At which biaxial strain in the (0001) plane does the density of MnFe2Ni9 (P-3m1) come to 8.530 g/cm³, within 0.020 g/cm³? We answer this with MEAM calculations in LAMMPS 22 Jul 2025. At present, runs can be done only at 0, +1.5, +3 and +4.5 %.

The first run, at +3 %, gives 8.226 g/cm³. The value so far is too low. Since stretching a crystal usually lowers its density, the next run used 0 %, which gave 8.539 g/cm³. The result meets the target of 8.530 g/cm³ within tolerance, and the search is complete.